Runs with PET-MAD-S 1.6 in UPET 0.3.1 are used to pin down the pressure at which the volume per atom of GaN (wurtzite) equals 10.957 Å³, to within 0.030 Å³. Only 0, 4, 8 and 12 GPa are on offer as run settings.

Starting at 0 GPa, the result is 11.371 Å³.

4 GPa was chosen next because pressure lowers the volume per atom and the last value was too high. It comes out at 11.143 Å³.

On a straight line through the last two results, the target would lie at about 7.3 GPa. The nearest setting to hand is 8 GPa. It gives 10.936 Å³.

That is within the tolerance of the target, so the search stops here after three runs.